We sought the pressure at which the density of Ni2SiGe (P2_1/m) reached 6.944 g/cm³ to within 0.020 g/cm³, using RPBE calculations in SIESTA. The available runs covered 0, 2, 4, 6 and 8 GPa and no other settings.

At 2 GPa, the first result was 6.857 g/cm³. So far the value had been too low. As pressure raises the density, the search continued at 6 GPa, where the result was 7.028 g/cm³. From a straight line through the last two points, the target lay at about 4.0 GPa. The run at 4 GPa, the nearest setting, gave 6.939 g/cm³. It was within the tolerance, so the search stopped there.

All runs are collected in the following table in the order they were carried out.

| pressure (GPa) | density (g/cm³) |
|---|---|
| 2 | 6.857 |
| 6 | 7.028 |
| 4 | 6.939 |